What biaxial strain in its plane gives GeS (single layer) the wanted electron affinity

I search for the biaxial strain in its plane that gives GeS (single layer) an electron affinity of 2.839 eV (tolerance 0.010 eV), calculating with PBE0@PBE in GPAW. Structure relaxation was done earlier, with r2SCAN. Runs are possible at -2.4, -1.2, 0, +1.2 and +2.4 % only, so I have to work with those points.

I start at 0 %, which gives 2.782 eV. The value is below the target, but one point is not enough to know which way to go. At -1.2 % I get 2.832 eV. This is close enough to 2.839 eV, and the search ends.